We seek the share of Sc replaced by In at which CuScO2 (R-3m) has a density of 5.107 g/cm³, to within 0.080 g/cm³, and we use MACE-MPA-0+D3(BJ) in MACE to find it. The setting must come from the list 0, 33.3, 66.7 and 100 %, as these are the only values at which a run is possible.

We begin at 100 % and obtain 6.219 g/cm³.

An extreme setting starts the search, and its result exceeds the target. This leaves candidates on one side only. Among them, 66.7 % comes next and gives 5.667 g/cm³.

The last two runs, joined by a straight line, point to roughly 33 %. We choose 33.3 %, the nearest available setting, and find 5.128 g/cm³.

With 5.128 g/cm³ at 33.3 %, we reach the target. The search takes three runs in all.